At which strain along [100] under uniaxial stress does the mean nearest-neighbour distance of ThZrTiO6 (Cm) reach 1.990 Å, within 0.001 Å? Calculations with r2SCAN+rVV10 in the unnamed plane-wave code answer this. The available runs use -1.6, -0.8, 0, +0.8 and +1.6 %, and nothing lies in between.

We start at 0 % and obtain 1.995 Å.

The current result is too high. Since stretching a crystal usually moves its atoms apart, the next run moves to -1.6 %, which gives 1.990 Å. This meets the target of 1.990 Å within the tolerance, after two runs in total.